The aim is a band gap of 0.85 eV (tolerance 0.01 eV) for Mo2TeSe3 (P3m1), to be reached by varying the biaxial strain in the (0001) plane. Calculations use HSE06@PBE in GPAW. Prior relaxation of the structures used PBE+D3(BJ). Runs can be carried out only at -1.2, 0, +1.2 and +2.4 %, with no intermediate settings.

We start at 0 % and obtain 0.81 eV. The value is too low. To learn which way to move, a second run at +1.2 % is made, giving 0.78 eV.

A straight line through the last two runs reaches the target at about -1.6 %. The nearest available setting, -1.2 %, gives 0.85 eV. The result is close enough to the target of 0.85 eV, so no further runs are needed.